**Finding the biaxial strain in the (001) plane that gives ZrN (rock salt) the density we want**

We run SIESTA with PBE on ZrN (rock salt) and change the biaxial strain in the (001) plane until the density lands on 7.531 g/cm³, within 0.030 g/cm³. Here the calculations cover -3, -1.5, 0, +1.5 and +3 % and no other settings.

At 0 %, our first calculation gives 7.161 g/cm³. Right now we are too low. Here the physics helps: stretching a crystal usually lowers its density. That points us to -1.5 %, which gives 7.336 g/cm³. We take a linear estimate through the last two runs: about -3.2 %. The nearest available setting, -3 %, gives 7.515 g/cm³. This one lands close enough to 7.531 g/cm³, inside the tolerance, and the search ends.

Below, the runs appear in the order we made them, each one as described above.

```
strain (%)	density (g/cm³)
0	7.161
-1.5	7.336
-3	7.515
```